Target: a lattice parameter a of 5.299 Å, within 0.060 Å, among 15 crystals with the rock-salt structure. Candidates are computed one by one using r2SCAN in VASP.

Known values of the mean atomic mass for the candidates:

| candidate | mean atomic mass (u) |
|---|---|
| ScSe | 62 |
| EuO | 84 |
| NdSe | 112 |
| ZnTe | 96 |
| BeS | 21 |
| TiAs | 61 |
| RbH | 43 |
| TlBr | 142 |
| CoSi | 44 |
| LuTe | 151 |
| TiP | 39 |
| ZrAs | 83 |
| ZnSe | 72 |
| AgBi | 158 |
| HfAs | 127 |

Earlier results show that, for crystals with the rock-salt structure, the lattice parameter a is mostly larger when the mean atomic mass is higher. This guides which candidate comes next.

We start with AgBi, which gives 5.903 Å. Too high. Next is NdSe, with the lower mean atomic mass of 112 u, giving 6.016 Å. The result for NdSe moved away from the target, against the rule of thumb, so the mean atomic mass is not all that counts. The search continues. Since the value is too high, we pick TiAs with its lower mean atomic mass (61 u) and obtain 5.176 Å. The last two results, joined by a straight line, suggest a mean atomic mass of roughly 68 u. The remaining candidate nearest to it, ZnSe at 72 u, yields 5.321 Å. That matches 5.299 Å within tolerance, and this crystal is the one looked for, found after four runs.